The question was at which pressure the band gap of BeTe (zinc blende) reached 2.485 eV, within 0.010 eV. I answered it with calculations using LAK in VASP 6.6.1. The set of settings open to calculation was 0, 2, 4 and 6 GPa, and nothing else.

My first run was at 0 GPa. It gave 2.618 eV.

The result from the first run, made at an end setting, was too high. Because no setting existed past that end, the search could only continue in one direction, and 4 GPa gave 2.484 eV.

That met the target: at 4 GPa the value was 2.484 eV, against 2.485 eV, after two runs in total.